Crystals of space group P-3m1 that contain nickel: search by maximum zone-centre phonon frequency without LO shift

The goal is a maximum zone-centre phonon frequency without LO shift of 370.90 cm⁻¹, within 3.00 cm⁻¹, among 8 crystals of space group P-3m1 that contain nickel. We calculate candidates one by one with MEAM in LAMMPS.

The table below lists the mean nearest-neighbour distance of each candidate from earlier calculations.

| candidate | mean nearest-neighbour distance (Å) |
|---|---|
| MnFe2Ni9 | 2.50 |
| Ni2Pd | 2.55 |
| Fe3Co2Ni | 2.47 |
| Al2Ni | 2.53 |
| NiPd | 2.58 |
| TiAl2Ni3 | 2.47 |
| Ti2Ni | 2.56 |
| NiPd5 | 2.68 |

We choose candidates using a trend from earlier results for crystals of space group P-3m1 that contain nickel: where the mean nearest-neighbour distance is larger, the maximum zone-centre phonon frequency without LO shift is mostly lower.

1. We start with Ni2Pd, which gives 253.92 cm⁻¹.
2. Since the value is too low, we try TiAl2Ni3, which has a smaller mean nearest-neighbour distance (2.47 Å). It gives 371.17 cm⁻¹.

This crystal matches the target of 370.90 cm⁻¹, and the search ends.